Identification of a crystal with a specified Young's modulus among crystals that contain carbon

A Young's modulus of 411 GPa, within 10 GPa, is to be found among 10 crystals that contain carbon. Calculations with PET-MAD-S 1.6 in UPET are carried out for one candidate at a time. Earlier calculations provide the formation energy for every candidate. These values are collected in the following table.

| candidate | structure | formation energy (eV/atom) |
|---|---|---|
| Hf3Nb3CN5 | P2/m | −1.4535 |
| TiMoSiC | R3m | −0.5161 |
| HfRuWC | P-6m2 | −0.3034 |
| Ta4MoC5 | R-3m | −0.5688 |
| SrHfB2C2 | P-3m1 | −0.2176 |
| Ga13C2 | R-3m | 0.1374 |
| Si3GeSnC3 | Pm | 0.4101 |
| Si8GeSn6C | Cm | 0.3056 |
| TiTa2CN2 | P-6m2 | −1.1598 |
| TiSiC2 | P-4m2 | −0.2083 |

The choice is guided by a trend seen in earlier results for crystals that contain carbon: among them, a higher formation energy mostly goes with a lower Young's modulus.

The first candidate is Ta4MoC5, for which a Young's modulus of 357 GPa is obtained.

To raise the result, a crystal with a lower formation energy is required, and TiTa2CN2, with −1.1598 eV/atom, is selected. It gives 410 GPa.

This crystal meets the target of 411 GPa within the tolerance and is thus the one that was sought. The search required two runs.